Using the unnamed code with PBE, we change the biaxial strain in the (001) plane for CdSO4 (Pmn2_1) until its volume per atom lies within 0.03 Å³ of 13.26 Å³. Calculations are limited to the settings -1.5, 0, +1.5 and +3 %.

We start at 0 % and obtain 13.06 Å³. The current result is too low. Because stretching a crystal usually gives it more volume, the step goes to +3 %. It gives 13.51 Å³. From a straight line through the last two points, the target lies at about +1.3 %. At +1.5 %, the nearest available setting, the run gives 13.27 Å³. That meets the target 13.26 Å³ within the tolerance. Search complete after three runs.